Tuning of the electron affinity of WTe2 (P6_3/mmc) by number of layers

For WTe2 (P6_3/mmc), the number of layers giving an electron affinity of 3.687 eV within 0.008 eV is located with r2SCAN calculations in VASP 6.6.1. The crystal structures were relaxed with rev-vdW-DF2 before these calculations. Calculations can be carried out only at 1, 2, 3 and 4 layers.

The first run, at 4 layers, gives 3.728 eV. The opening run at the outermost setting gave too high a value. The search was accordingly continued on the only side left, with 3 layers, for which 3.692 eV was obtained. The target of 3.687 eV is thus met within the tolerance, and the search is concluded after two runs.